At which share of Te replaced by Se does the density of Te (Pm-3m) reach 6.43 g/cm³, within 0.04 g/cm³? Answered by PBEsol calculations in VASP. The settings are limited to 0, 25, 62.5, 75 and 100 %.

Start at 100 %, giving 6.05 g/cm³. Since the first run already sat at an end of the range and came out too low, the search can only move the other way. 62.5 % gives 6.42 g/cm³. This is within tolerance, and the search ends after two runs.